The aim was to find, among 13 crystals with the fluorite structure, a crystal with a maximum zone-centre phonon frequency without LO shift of 112 cm⁻¹ within 20 cm⁻¹. Calculations used PBEsol in Quantum ESPRESSO 7.5, one candidate after another. Earlier calculations give the volume per atom of every candidate. These values are listed below.

```
candidate,volume per atom (Å³)
ZrSe2,22.9
BaCl2,31.6
PtGe2,17.9
CdF2,13.0
SnF2,16.2
ZrH2,9.0
CaCl2,24.2
SrCl2,27.4
CdBr2,27.0
TiAl2,19.3
TiO2,9.1
TiSi2,16.9
BaBr2,36.7
```

The choice of candidates followed a trend from earlier results for crystals with the fluorite structure. In these, the maximum zone-centre phonon frequency without LO shift mostly falls as the volume per atom rises. CdF2 was calculated first. It gives 301 cm⁻¹. The result exceeds the target. PtGe2, with its larger volume per atom of 17.9 Å³, gives 173 cm⁻¹. A straight line through the last two results puts the target at a volume per atom of about 20.2 Å³. Of the remaining candidates, TiAl2 comes nearest (19.3 Å³). It gives 326 cm⁻¹. With TiAl2, the value moved away from the target. The volume per atom is therefore not all that matters, and we continued the search. To lower the result, we chose CdBr2, whose volume per atom is larger (27.0 Å³). This gives 120 cm⁻¹. This is the crystal that was sought.